## Determination of the thickness of a film with (10-10) faces at which MnNiTe2 (P-3m1) attains a specified net spin moment per atom

At which thickness of a film with (10-10) faces does the net spin moment per atom of MnNiTe2 (P-3m1) come to 0.851 μB, to within 0.003 μB? This is answered here by PBE calculations using GPAW. The available settings are restricted to 3.5, 7, 10.5 and 14.1 Å.

A first calculation is made at 7 Å, with the result 0.864 μB. This is too high. Since one run does not show which direction to take, a second run is made at 10.5 Å, giving 0.852 μB. Agreement with the target within the tolerance is reached, and the search is closed, two runs having been made.